# The biaxial strain in the (0001) plane that gives Ta8NiC4S8 (R-3m) a chosen mean nearest-neighbour distance

Here, PBEsol calculations in VASP locate the biaxial strain in the (0001) plane that gives Ta8NiC4S8 (R-3m) a mean nearest-neighbour distance of 2.277 Å to within 0.001 Å. Runs are possible at -0.5, 0, +0.5 and +1 % only.

The first run, at 0 %, gives 2.282 Å.

The current value is too high. It is known that stretching a crystal usually moves its atoms apart. This points the search to -0.5 %, and the run there gives 2.278 Å. This meets the target of 2.277 Å within the tolerance, so no further run follows.